Which shear strain between [001] and [110] gives BAs (zinc blende) a band gap of 1.717 eV? The tolerance is 0.010 eV. Runs with G0W0@PBE in VASP settle this. Relaxation of the structures was done separately, with PBEsol. Each run must use one of the settings 0, +1.12, +2.25 and +3.38 %.

Starting at 0 % gives a value of 1.775 eV.
The first setting tried was the outermost one available. The value it produced was too high. Only one direction is left open. The next run uses +2.25 % and returns 1.655 eV.
A linear estimate from the last two runs puts the target near +1.1 %. The run is made at +1.12 %, the closest setting. The result is 1.722 eV.
This lies within the tolerance, and the search ends.